This section searches for the biaxial strain in the (0001) plane that brings the density of ZnCdSe2 (R3m) to 5.36 g/cm³, to within 0.01 g/cm³, using Stillinger-Weber calculations in LAMMPS. The choice is limited to 0, +1.5, +3 and +4.5 %, since these are the only settings at which runs can be made.

Starting at 0 %, the calculation gives 5.56 g/cm³.

It is known that stretching a crystal usually lowers its density. As the value obtained so far is too high, the search moves to +3 %, and the result there is 5.36 g/cm³. This is close enough to the target to fall within the tolerance, and the search finishes with two runs.